Here the task is to tune the share of P replaced by As until the band gap of MgGeP2 (I-42d) is 2.13 eV, within 0.03 eV. The runs are done with HSE06 in VASP 6.6.1. The crystal structures had been relaxed with r2SCAN before these calculations. You can only run the calculation at the following settings: 0, 25, 50, 75 and 100 %.

The first run, at 75 %, gives 1.79 eV.

The value lies below the target, and one run alone does not show the direction. So we also calculate at 25 % and get 2.06 eV.

That moved toward the target, but not far enough. The next run is further on, at 0 %, and gives 2.13 eV.

The result is within the tolerance, and the search is finished after three runs.